For AlGa3As2P2 (Amm2), I'm looking for the strain along [010] under uniaxial stress that gives a transverse strain of 0.300 % ± 0.050 %, using PBE in Quantum ESPRESSO 7.5. For this check, the available settings are -2.4, -1.2, +1.2 and +2.4 %, so the answer has to come from one of those.

The first calculation, at +2.4 %, gives −0.541 %.
A crystal that is stretched in one direction usually shrinks across it. Given that the value is too low, +1.2 % is the sensible next setting, and it gives −0.268 %.
A straight line through the last two runs reaches the target at about −1.3 %. The nearest available setting is −1.2 %, which gives 0.268 %.
That meets the target of 0.300 % within the tolerance. The search is finished.